**Finding the strain along [1-100] under uniaxial stress that gives AlInO3 (R3c) a chosen volume per atom**

The aim here is to find the strain along [1-100] under uniaxial stress that gives AlInO3 (R3c) a volume per atom of 10.22 Å³, within 0.01 Å³. All runs use PBEsol, in GPAW. Runs are available only at -1, 0, +1 and +2 %.

At 0 %, the first run gives 10.25 Å³. So far the value is too high. It is known that stretching a crystal usually gives it more volume. The search therefore moves to −1 %, which gives 10.21 Å³. This meets the target of 10.22 Å³ within the tolerance. The search is complete.